## Searching films with (100) faces for a crystal with a given ionisation energy

For 9 films with (100) faces, the ionisation energy is calculated with PBEsol in VASP 6.6.1, candidate by candidate, until one reaches 8.0 eV within 0.1 eV.

The table below collects the band gap of all candidates, as obtained in earlier calculations.

```
candidate,crystal structure,film,band gap (eV)
LiInO2(100),I4_1/amd,4.3 Å,1.9
AlGa4AsP4(100),Imm2,7.8 Å,1.1
YScInN3(100),C2/m,14.7 Å,0.5
TiGeO4(100),Imm2,7.4 Å,3.7
Al3Ga2Sb5(100),Imm2,4.4 Å,1.2
Cd3Br4F2(100),I4/mmm,15.8 Å,1.8
Ga2SeS(100),Pmn2_1,9.3 Å,1.3
TiO2(100),C2/m,11.6 Å,1.7
GaIn4As5(100),I-4,14.2 Å,0.7
```

Among films with (100) faces, a larger band gap mostly goes with a higher ionisation energy, according to earlier results. This guides the choice of candidates.

1. First calculated is Al3Ga2Sb5(100). Its ionisation energy comes out as 5.0 eV.
2. Too low. The next candidate, LiInO2(100), has a larger band gap of 1.9 eV and gives 5.5 eV.
3. To raise the result, the search moves to a larger band gap, choosing TiGeO4(100) (3.7 eV). Its result is 8.0 eV.

This crystal is the one that was looked for, and the search ends after three runs.